So here's the problem: of 16 films that contain aluminium, which one has an ionisation energy of 6.16 eV, to within 0.10 eV? We'll compute the ionisation energy one candidate at a time, with PBE in GPAW 26.7.0. The table below lists the band gap for every candidate, taken from earlier calculations.

| candidate | crystal structure | film | band gap (eV) |
|---|---|---|---|
| ScAlO3(001) | C2/m | 6.4 Å | 3.92 |
| YAlO3(11-20) | – | 11 Å, O at the surface | 3.96 |
| YAlN2(11-20) | R3m | 3.4 Å | 1.28 |
| Al3Ga2Sb2As3(010) | Cm | 8.4 Å | 0.99 |
| SrCaAl4Si4(11-20) | – | 8 Å, Sr at the surface | 0.34 |
| NaAlAsI(110) | Fmmm | 11.7 Å | 0.65 |
| AlBAs2(11-20) | R3m | 13.0 Å | 0.23 |
| Al2O3(0001) | R-3c | 8.8 Å | 4.67 |
| Al5As2P3(100) | Imm2 | 4.0 Å | 2.20 |
| AlGaSbP(11-20) | R3m | 4.2 Å | 1.75 |
| Al2PN(11-20) | R3m | 7.0 Å | 1.35 |
| Al4GeO8(001) | C2/m | 22.8 Å | 1.96 |
| AlAgSe2(110) | I-42d | 4.3 Å | 2.59 |
| AlIn5N6(10-10) | P31m | 5.3 Å | 0.29 |
| Sc2AlInN4(010) | C2/m | 6.4 Å | 0.48 |
| AlP(110) | zinc blende | 13.6 Å | 1.09 |

For films that contain aluminium, the band gap and the ionisation energy have mostly risen together in earlier results: a larger band gap, a higher ionisation energy. That tells us where to look next.

The first candidate is Al2PN(11-20), which gives 5.29 eV. We're under the target, so the next candidate should have a larger band gap. AlAgSe2(110) has 2.59 eV, and it comes out at 6.14 eV. That is within the tolerance, so this crystal is the one we were looking for, found after two runs.